### Searching arsenic-doped crystals that contain selenium for a target substitution energy

Target: a substitution energy of 2.218 eV, within 0.090 eV. Candidates: 14 arsenic-doped crystals that contain selenium. Method: PBEsol in VASP, one crystal per run.

Previous calculations provide the change in volume per atom for every candidate:

```
candidate    crystal structure                                                                 defect  change in volume (%)
NaInSe2                   R-3m                                             As-doped, cell of 28 atoms                 0.268
Cd3SeS2                   P3m1                                             As-doped, cell of 24 atoms                 0.900
CdSn2Te2Se                P3m1                                             As-doped, cell of 24 atoms                -0.968
Mg2SeS                   P-4m2                                             As-doped, cell of 32 atoms                 0.344
MgZnSe2                   P3m1   As-doped, −0.8% biaxial strain in the (0001) plane, cell of 36 atoms                 0.456
Pb4Se3S                   R-3m                                             As-doped, cell of 32 atoms                -0.969
Pt4TeSe4S3                P3m1                                             As-doped, cell of 36 atoms                -0.787
BaNiSe2                   R-3m                                             As-doped, cell of 32 atoms                -0.635
MgCd5Te3Se3               P3m1                                             As-doped, cell of 36 atoms                -1.433
NaPt2Se3                P6_3mc                                             As-doped, cell of 24 atoms                -0.139
Sn2SeS3                   Imm2                                             As-doped, cell of 24 atoms                 0.061
Cu3SbSe4                 I-42m                                             As-doped, cell of 32 atoms                -1.298
Sn3Te2Se                 P-3m1  As-doped, −0.75% biaxial strain in the (0001) plane, cell of 24 atoms                -0.671
MgCdSeS                    R3m                                             As-doped, cell of 28 atoms                 1.170
```

For arsenic-doped crystals that contain selenium, previous results indicate that the substitution energy mostly rises with the change in volume per atom: a larger change in volume per atom tends to mean a higher substitution energy. The choice of candidate follows this trend.

First up is As-doped Pb4Se3S, with a calculated substitution energy of 1.517 eV. That is below the target, so the next candidate should have a larger change in volume per atom: As-doped BaNiSe2, whose change in volume per atom is -0.635 %. It gives 1.006 eV. With As-doped BaNiSe2, the value moved further from the target, which the rule of thumb did not predict. Change in volume per atom alone is not enough, so we keep searching. To bring the value up toward the target, we try a larger change in volume per atom. As-doped MgZnSe2, at 0.456 %, gives 2.325 eV. The last two results, joined by a straight line, indicate a change in volume per atom of about 0.367 %. The next candidate is therefore As-doped Mg2SeS, whose change in volume per atom of 0.344 % is closest, and the calculation gives 3.065 eV. The rule of thumb failed for As-doped Mg2SeS, whose result moved away from the target. Change in volume per atom is only part of the picture, and the search goes on. Since the value is too high, the next choice is As-doped Sn2SeS3, whose change in volume per atom of 0.061 % is smaller. It yields 1.729 eV. According to a straight line through the two most recent results, the target corresponds to a change in volume per atom of about 0.165 %. The candidate closest to this value is As-doped NaInSe2, with 0.268 %, and it produces 2.162 eV. This crystal falls within the tolerance of the target, so the search ends with it.